## Finding the biaxial strain in the (001) plane at which Pb4Bi4Te5Se5 (Pm) reaches a target band gap

The question addressed here is which biaxial strain in the (001) plane brings the band gap of Pb4Bi4Te5Se5 (Pm) to 0.44 eV, to within 0.01 eV, and it is answered by a series of rev-vdW-DF2 calculations with Quantum ESPRESSO. Only the settings 0, +0.8, +1.6 and +2.4 % are admissible in the runs, which means that the search proceeds over these values alone.

A first calculation at 0 % gives a value of 0.51 eV. The extreme setting used in the first run produced a value that was too high, which leaves only one side of the range open. The run with +1.6 % follows and gives 0.44 eV. That is close enough to the target, so the search stops at this point, having taken two runs.